Which of the films that contain tungsten has the wanted density of states near the Fermi level

The density of states near the Fermi level of 11 films that contain tungsten is not yet known. One with 1.24 states/eV per atom, within 0.02 states/eV per atom, is wanted. They are calculated one at a time with r2SCAN in the unnamed plane-wave code. Earlier calculations provide the mean nearest-neighbour distance of every candidate. The table shows them.

```json
[
  {"candidate": "RuW2Mo(001)", "crystal structure": "–", "film": "9 Å, Ru at the surface", "mean nearest-neighbour distance (Å)": 2.612},
  {"candidate": "TiIr2WO8(010)", "crystal structure": "Immm", "film": "9.7 Å", "mean nearest-neighbour distance (Å)": 1.922},
  {"candidate": "HfWN2(11-20)", "crystal structure": "P-6m2", "film": "8.8 Å", "mean nearest-neighbour distance (Å)": 2.118},
  {"candidate": "Ta5RuW4(110)", "crystal structure": "P4/mmm", "film": "4.5 Å", "mean nearest-neighbour distance (Å)": 2.621},
  {"candidate": "ScWO4(010)", "crystal structure": "Cmmm", "film": "13.9 Å", "mean nearest-neighbour distance (Å)": 1.966},
  {"candidate": "W4Mo(0001)", "crystal structure": "R-3m", "film": "4.5 Å", "mean nearest-neighbour distance (Å)": 2.484},
  {"candidate": "Ta2NbW5(100)", "crystal structure": "I4/mmm", "film": "6.8 Å", "mean nearest-neighbour distance (Å)": 2.731},
  {"candidate": "RuW2Mo4(001)", "crystal structure": "–", "film": "10 Å, Ru at the surface", "mean nearest-neighbour distance (Å)": 2.612},
  {"candidate": "W2MoSi4Ge2(100)", "crystal structure": "Fmm2", "film": "4.6 Å", "mean nearest-neighbour distance (Å)": 2.545},
  {"candidate": "IrWO4(001)", "crystal structure": "P2_1/c", "film": "5.2 Å", "mean nearest-neighbour distance (Å)": 1.874},
  {"candidate": "Zr2WSi2(100)", "crystal structure": "P4/mbm", "film": "6.7 Å", "mean nearest-neighbour distance (Å)": 2.587}
]
```

The candidates are films that contain tungsten. In earlier results for such crystals, a larger mean nearest-neighbour distance mostly went with a higher density of states near the Fermi level. This rule guides the search. The first calculation, for IrWO4(001), gives 0.57 states/eV per atom. The result is below the target, so a crystal with a larger mean nearest-neighbour distance comes next. This is Ta5RuW4(110), with 2.621 Å. Its result is 1.23 states/eV per atom. Its value meets the target of 1.24 states/eV per atom. This is the crystal that was looked for.